# Setting the density of AlAgS2 (I-42d) by varying the biaxial strain in the (100) plane

We ask at which biaxial strain in the (100) plane the density of AlAgS2 (I-42d) reaches 4.083 g/cm³, within 0.005 g/cm³. We answer this with PBEsol+D3 calculations in SIESTA 5.4.2. Calculations are available only at -2, -1, 0, +1 and +2 %.

We start at 0 %. This gives 4.033 g/cm³. The result to date is too low. The next step follows from the fact that stretching a crystal usually lowers its density. Setting -2 % gives 4.085 g/cm³. The target, 4.083 g/cm³, is thus met within the tolerance. In total the search took two runs. An interpolation between the runs places exactly 4.083 g/cm³ near -1.92 %.